Finding the pressure at which SiO2 (P3_121) attains a chosen band gap

At what pressure does SiO2 (P3_121) reach a band gap of 6.23 eV, within 0.03 eV? I addressed this with a series of PBE calculations in Quantum ESPRESSO. Calculations can be carried out only at the following settings: 0, 3, 6 and 9 GPa.

The first run, at 3 GPa, gave 5.92 eV. With the result below the target and no direction yet known, I tried 6 GPa next, which gave 6.09 eV. A straight line through the last two runs reaches the target at about 8.5 GPa. The nearest available setting is 9 GPa, which gave 6.24 eV. This lies within the tolerance around the target of 6.23 eV, so I ended the search after three runs.